Question for this entry: at which thickness of a film with (110) faces does the electron affinity of ZnTe (zinc blende) come to 3.74 eV (within 0.03 eV)? I answer it with PBE runs in GPAW. For this, I am restricted to runs at 4.4, 8.7, 13.1 and 17.5 Å.

At 8.7 Å the result is 3.50 eV.

That falls short of the target. I needed a second point to see the direction and took 13.1 Å: 3.66 eV.

Closer, but not there yet. Going further in the same direction, 17.5 Å gives 3.76 eV.

That matches 3.74 eV within tolerance. Done.